Volume per atom across crystals of three elements

Among 15 crystals of three elements, I searched for one with a volume per atom of 12.11 Å³, within 0.20 Å³. The calculations used EAM in LAMMPS 22 Jul 2025, one candidate per run.

Each candidate's mean atomic mass is already available. I list them below.

| candidate | structure | mean atomic mass (u) |
|---|---|---|
| Co3Ni2Pd | P3m1 | 66.8 |
| Fe2CoCu | P4/mmm | 58.5 |
| TaCoCu | Cmcm | 101.1 |
| Cu2AgPt | C2/m | 107.5 |
| Co4NiCu | Cm | 59.7 |
| FeCo2Au4 | R-3m | 137.4 |
| Co2CuAg | Cm | 72.3 |
| CoCu9Pt2 | P4/mmm | 85.1 |
| Co3Cu3Pt2 | P4mm | 94.7 |
| TiTaW2 | P4mm | 149.1 |
| TaPtMo2 | P4_2/mmc | 142.0 |
| AlCuPt2 | P3m1 | 120.2 |
| Al2CoNi | Cmcm | 42.9 |
| TiAl3Pt | P3m1 | 64.8 |
| TiFe3Co2 | Cmmm | 55.5 |

For crystals of three elements, earlier results link the two properties. Those with a higher mean atomic mass mostly have a larger volume per atom. I picked candidates on that basis.

I started with Cu2AgPt, which gives 13.66 Å³. That is too high. So the next candidate has a lower mean atomic mass: Co2CuAg, at 72.3 u. It gives 13.10 Å³. The result is above the target. I moved to a crystal with a lower mean atomic mass, TiFe3Co2 with 55.5 u. It comes out at 12.19 Å³. So this is the crystal that meets 12.11 Å³.